### Searching crystals that contain aluminium for a crystal with a target effective electron mass

Among 14 crystals that contain aluminium, I searched for one whose effective electron mass is 0.42 mₑ to within 0.02 mₑ. Each candidate was calculated separately with PBEsol in the unnamed code.

Earlier calculations provide the band gap for all candidates. I list them here.

| candidate | band gap (eV) |
|---|---|
| Al2GaN3 (P6_3mc) | 3.14 |
| AlCdNO (Pmc2_1) | 0.78 |
| Al2In4As5P (P3m1) | 0.31 |
| AlIn4As3P2 (I-4m2) | 0.37 |
| Al3GaIn2P6 (P31m) | 1.43 |
| AlGa3In2N6 (P3m1) | 0.47 |
| Al2GaIn3N6 (P31m) | 0.77 |
| LiAlCd2Se4 (I-42m) | 1.63 |
| AlIn3O6 (R3) | 1.74 |
| Al4Ga2Sb3AsP2 (Pm) | 0.32 |
| Al3GaO6 (Cm) | 3.83 |
| YScAl2O6 (P-3m1) | 3.87 |
| AlGa7N8 (Cm) | 2.14 |
| Al2GeO4F2 (Pnma) | 4.23 |

For crystals that contain aluminium, earlier results show that a larger band gap mostly goes with a larger effective electron mass, and I choose the next candidate on that basis.

My first calculation was for Al3GaO6. It gave 0.35 mₑ. The result is below the target. Next came Al2GeO4F2, with a larger band gap of 4.23 eV, which gave 0.43 mₑ. This is the crystal the search was meant to find, and no further candidates need checking.